**Search over thickness of a film with (010) faces for a chosen mean nearest-neighbour distance of SrSO3 (P2_1/m)**

The target is a mean nearest-neighbour distance of 1.7335 Å for SrSO3 (P2_1/m), with a tolerance of 0.0004 Å. The setting varied is the thickness of a film with (010) faces. Each run uses PBEsol in the unnamed code. Calculations are available only at 7.9, 10.5, 13.1 and 15.7 Å.

The first run is at 13.1 Å. It gives 1.7386 Å. This value is too high. One run does not show which way to go. A second run is therefore made at 15.7 Å. It gives 1.7403 Å. The last step went the wrong way. The next run is at 10.5 Å, on the other side. It gives 1.7334 Å. This value is close enough to the target. The search is complete.